What we set out to find was the biaxial strain in the (001) plane that brought the strain normal to the plane of InP (zinc blende) to 2.1 % within 0.2 %, using PBE calculations in ABINIT 10.8.3. Only the settings -2, -1, +1 and +2 % are admissible for the calculations.

At -1 %, the starting point, the calculation gave 1.0 %. Since a crystal that is stretched in a plane usually gets thinner across it, and our value was too low, we went to -2 % next. It came out at 2.1 %. This was close enough to 2.1 %, so no further runs were needed.